This section searches for the share of Ta replaced by Nb that brings the density of TaAsO5 (Pnma) to 4.58 g/cm³, to within 0.06 g/cm³, using PBE calculations in VASP. Only the settings 0, 25, 50, 75 and 100 % are available for runs.

The result of the first run, at 0 %, is 4.88 g/cm³. The first run used a setting at one end of the available range, and its result was too high. Only settings on one side of it remain, so the next run uses 50 %, which gives 4.25 g/cm³. A linear estimate from the last two results places the target near 24 %, so the next run is at 25 %, the closest setting. It gives 4.57 g/cm³. This meets the target of 4.58 g/cm³ within the tolerance, and no further runs are needed.